Which of 8 crystals that contain lithium has an elastic constant C11 of 82.83 GPa, within 0.80 GPa? We calculate the elastic constant C11 one candidate at a time with PW91 in VASP 6.6.1.

Earlier calculations give the mean nearest-neighbour distance of each candidate, listed below.

| candidate | structure | mean nearest-neighbour distance (Å) |
|---|---|---|
| Li3Y | Fm-3m | 3.1147 |
| Li3Zn | Fm-3m | 2.7758 |
| Li3Cd | Fm-3m | 2.8796 |
| Li3AuO | Pm-3m | 2.1481 |
| Na3LiBr4 | P-43m | 2.6890 |
| Na3LiI4 | P-43m | 2.9232 |
| Li3Au | Fm-3m | 2.7317 |
| Li3Ag | Fm-3m | 2.7995 |

Among crystals that contain lithium, a larger mean nearest-neighbour distance has mostly gone with a lower elastic constant C11 in earlier results. We use that to guide the choice. To start, we calculate Na3LiBr4 and get 17.42 GPa. Below the target. Li3AuO has a smaller mean nearest-neighbour distance, 2.1481 Å, and gives 83.10 GPa. This crystal meets the requirement, which finishes the search after two runs.